## Choosing the biaxial strain in the (001) plane to tune the in-plane stress of Cu3AgO2 (Cmce)

At which biaxial strain in the (001) plane does the in-plane stress of Cu3AgO2 (Cmce) reach 0.45 GPa, within 0.05 GPa? Calculations with r2SCAN in VASP answer this. The possible settings are -2, -1, +1 and +2 %, and no others.

The run at +2 % comes first and gives 0.53 GPa. The current value is too high. More stretching needs more tensile stress, so +1 % is the next choice, and it gives 0.29 GPa. No setting meets the target. +1 % and +2 % are neighbouring settings whose results bracket 0.45 GPa, but neither is within tolerance. The closest is +2 %, with 0.53 GPa, and a straight line between the two reaches the target at about +1.7 %.